A formation energy of -0.331 eV/atom, within 0.060 eV/atom, is sought among 12 crystals that contain aluminium. Candidates are calculated one after another with r2SCAN in VASP.

The following table shows the mean nearest-neighbour distance for each candidate, taken from earlier calculations.

```
candidate	mean nearest-neighbour distance (Å)
Mn2AlGaPb2 (P4mm)	2.74
Al5InP6 (P31m)	2.38
LuAl2CNO (R-3m)	1.99
AlPt2Mo (Pmm2)	2.69
Al5Ni3CuIr (P4mm)	2.51
HfAl2Cu2SnO8 (Imm2)	1.96
YAl3C3 (P6_3/mmc)	2.10
Al5In3As8 (P3m1)	2.50
AlGa2PN2 (P3m1)	1.99
Al5Sb4As (Cm)	2.59
Hf3AlC (Cmcm)	2.39
ScAl2B5N8 (Cm)	1.66
```

Earlier results for crystals that contain aluminium suggest a rule. A larger mean nearest-neighbour distance mostly comes with a higher formation energy. Candidates were chosen with this in mind.

1. The search begins with Mn2AlGaPb2, which gives 0.023 eV/atom.
2. The result is above the target. So the next candidate has a smaller mean nearest-neighbour distance: Al5Ni3CuIr, at 2.51 Å. It gives -0.679 eV/atom.
3. A straight line through the two latest results points to a mean nearest-neighbour distance near 2.62 Å. Al5Sb4As has a mean nearest-neighbour distance of 2.59 Å, the closest among those left. The result is -0.315 eV/atom.

This crystal is therefore the one sought.